## Searching films with (11-20) faces that contain sulfur for a given electron affinity

The search covers 11 films with (11-20) faces that contain sulfur. Goal: an electron affinity of 4.239 eV, within 0.050 eV. Each candidate is run separately with HSE06@PBE in GPAW. The crystal structures were relaxed beforehand with PBE.

Candidates and their band gap, from earlier calculations:

```
candidate         crystal structure                   film  band gap (eV)
MgCdSeS(11-20)                 P3m1                  6.3 Å           3.09
Cd3SeS2(11-20)                 P3m1                  8.5 Å           2.34
MgHg2SeS2(11-20)               P3m1                  6.4 Å           2.14
NaBiSeS(11-20)                  R3m                  8.3 Å           2.36
LaBiS3(11-20)                  P3m1                  9.2 Å           2.74
CdZnS2(11-20)                  P3m1                  6.0 Å           3.20
CdS(11-20)                        –  8 Å, S at the surface           2.69
LiGaS2(11-20)                   R3m                  9.0 Å           2.84
Cd5SeS4(11-20)                  R3m                  4.2 Å           2.90
CdHgS2(11-20)                  P3m1                  8.4 Å           2.15
CdPbTeS(11-20)                  R3m                  4.3 Å           2.85
```

Earlier results for films with (11-20) faces that contain sulfur show that a larger band gap mostly goes with a smaller electron affinity. This guides the choice.

The first candidate is CdHgS2(11-20). Its electron affinity comes out as 4.429 eV. To bring the value down, the next candidate has a larger band gap: NaBiSeS(11-20) (2.36 eV). It returns 2.948 eV. To bring the value up, the next candidate has a smaller band gap: Cd3SeS2(11-20) (2.34 eV). It returns 4.197 eV. This is the crystal that was looked for.